The task is to find a crystal with a maximum atomic spin moment of 3.537 μB, within 0.060 μB, among 14 crystals that contain chromium. Each candidate is calculated separately with r2SCAN in GPAW 26.7.0.

The following table gives the volume per atom of the candidates. The values come from earlier calculations.

| candidate | structure | volume per atom (Å³) |
|---|---|---|
| CrCo2Ge | Heusler | 11.548 |
| MgCr2S4 | spinel | 18.843 |
| CrPbO3 | cubic perovskite | 11.434 |
| CrRu2Si | Heusler | 12.790 |
| NaCrSe2 | R-3m | 20.719 |
| CaCrO2 | P4/mmm | 12.088 |
| CrBr2 | rutile | 28.174 |
| LaCrTeO6 | P-31c | 13.351 |
| TaCrN2 | P3m1 | 11.807 |
| Cr2HgS4 | spinel | 19.566 |
| CsCrCl3 | C2/m | 28.415 |
| CrWO6 | P4/mmm | 12.718 |
| CrRh3 | Cu3Au type | 13.755 |
| Nb2CrCN2 | P-3m1 | 10.389 |

For crystals that contain chromium, previous results link the two properties. A larger volume per atom usually comes with a larger maximum atomic spin moment. This guides the choice.

We begin with MgCr2S4, which gives 2.843 μB. The value lies below the target. A larger volume per atom is called for, and CrBr2, at 28.174 Å³, gives 3.534 μB. With this result the target is met within the tolerance. This crystal is the answer, and the search took two runs.